Objective: find the pressure at which the lattice parameter b of NiPtSiGe (Pm) reaches 3.5400 Å within 0.0070 Å. Each run is a PBE calculation in VASP. Runs are available only at the following settings: 0, 5, 10 and 15 GPa.

The first run is made at 5 GPa and gives 3.5220 Å. As pressure usually shortens the lattice parameters, a value that is too low indicates on which side to continue. The next run uses 0 GPa and yields 3.5548 Å. No available setting meets the tolerance. The target of 3.5400 Å falls between the results for 0 GPa and 5 GPa, which are adjacent settings. Closest result: 3.5548 Å, with 0 GPa. A straight line between the two results gives the target at approximately 2.3 GPa.